## Tuning WMoSe2S2 (single layer) to a chosen mean nearest-neighbour distance by varying the biaxial strain in its plane

Our aim is a mean nearest-neighbour distance of 2.460 Å for WMoSe2S2 (single layer), within 0.001 Å. The setting to vary is the biaxial strain in its plane, and each run is a SevenNet-l3i5+D3(BJ) calculation in SevenNet 0.13.0. Runs can be done at 0, +0.75, +1.5 and +2.25 %, but not at any setting in between or beyond.

At +2.25 %, the first result is 2.468 Å. Physics helps here: stretching a crystal usually moves its atoms apart. As the current value is too high, we move to +0.75 %. The result is 2.458 Å.

With the target somewhere between the results at +0.75 % and +2.25 %, the next choice is +1.5 %. That gives 2.463 Å. Between +0.75 % and +1.5 %, two neighbouring settings, the result crosses the target of 2.460 Å, yet neither result is close enough to count. The best we can offer is +0.75 %, which gives 2.458 Å. Linear interpolation places the target near +1.05 %.